Target: a density of 4.046 g/cm³ for AlN (rock salt), within 0.005 g/cm³. Setting: pressure. Method: PW91 in GPAW. Calculations are available only at 0, 1.5, 3 and 6 GPa.

Run one uses 0 GPa and gives 4.025 g/cm³. The value so far is too low. Since pressure raises the density, the next run uses 1.5 GPa. It gives 4.048 g/cm³.

This value is close enough to 4.046 g/cm³. The search is complete after two runs. An interpolation between the runs places exactly 4.046 g/cm³ at about 1.37 GPa.